For SbO2 (C2/c), I searched for the strain along [100] under uniaxial stress that gives a band gap of 3.29 eV within 0.01 eV, using HSE06@PBE in GPAW. All calculations use structures relaxed previously with PBEsol. The setting can only take the values -1.5, 0, +1.5 and +3 %.

At 0 % the result is 3.34 eV.

Above the target, and one run cannot tell which way to move. At +1.5 %: 3.28 eV. That is close enough to 3.29 eV to be within the tolerance, so no further runs are needed.